Selection among crystals that contain gallium by formation energy

This section searches 10 crystals that contain gallium for a formation energy of −0.3960 eV/atom within 0.0300 eV/atom, calculating one candidate after another with PET-MAD-S 1.6 in UPET 0.3.1. For each candidate, the volume per atom is available from earlier calculations. The values are these:

```
candidate           volume per atom (Å³)
GaIn2As2P (Imm2)                   25.56
Ga3In2Sb4P (R3m)                   29.57
Ga2B2PN3 (Cm)                      10.18
AlGa3Bi2As2 (P3m1)                 27.32
LaSc2Ga3N6 (P3m1)                  11.28
GaIn2Sb3 (I-4m2)                   32.93
AlGaBiAs (Pmm2)                    27.26
Sc2GaInN4 (P2/m)                   11.14
Al5GaSb6 (P31m)                    29.44
Al3Ga2InPN5 (Cm)                   12.93
```

In earlier results for crystals that contain gallium, the formation energy mostly rises with the volume per atom: a larger volume per atom goes with a higher formation energy. The candidates are chosen accordingly.

1. The first run, on AlGaBiAs, yields −0.2072 eV/atom.
2. The value is above the target, which calls for a smaller volume per atom. GaIn2As2P, at 25.56 Å³, gives −0.3825 eV/atom.

With this result the crystal matches the target of −0.3960 eV/atom within the tolerance, and the search stops.